Which strain along [100] under uniaxial stress brings the mean nearest-neighbour distance of Zr2NbWC4 (C2/m) to a set value?

We look for the strain along [100] under uniaxial stress that brings the mean nearest-neighbour distance of Zr2NbWC4 (C2/m) to 2.251 Å, with a tolerance of 0.001 Å. Each run uses PET-OMat-S in UPET 0.3.1. You can run the calculation only at -2.4, -1.2, 0, +1.2 and +2.4 %.

At 0 %, the first calculation yields 2.248 Å. So far the result is too low. We know that stretching a crystal usually moves its atoms apart. This tells us which side to search, and the next run uses +1.2 %, which gives 2.251 Å. This lies within the tolerance, so the search stops.